Searching crystals that contain indium for a chosen volume per atom

We look for a crystal among 10 crystals that contain indium whose volume per atom is 25.1 Å³, within 0.5 Å³. The volume per atom is calculated with MACE-MPA-0, using MACE 0.3.16, for one candidate after the other.

For every candidate, the mean atomic mass is already known. It is given in the following table.

| candidate | structure | mean atomic mass (u) |
|---|---|---|
| In6TeC3S2 | Cm | 76 |
| AlGaIn2P4 | Pmm2 | 56 |
| AlGaInSb2As | C2 | 88 |
| Al3GaIn2N6 | Cm | 39 |
| Al2GaInO6 | P-3m1 | 33 |
| TmLuIn2 | Heusler | 143 |
| AlGa2InP4 | P-42m | 51 |
| La2TiInO6 | P4/mmm | 54 |
| AlIn3P4 | Pmm2 | 62 |
| In2Ni3S2 | R-3m | 67 |

We can narrow the search with a trend seen in earlier results for crystals that contain indium: those with a higher mean atomic mass mostly also have a larger volume per atom.

First, we calculate AlGaIn2P4. The result is 23.6 Å³. The value lies below the target. We therefore choose a crystal with a higher mean atomic mass, namely AlIn3P4 (62 u), which gives 25.0 Å³. This crystal is the one we were looking for, so the search ends after two runs.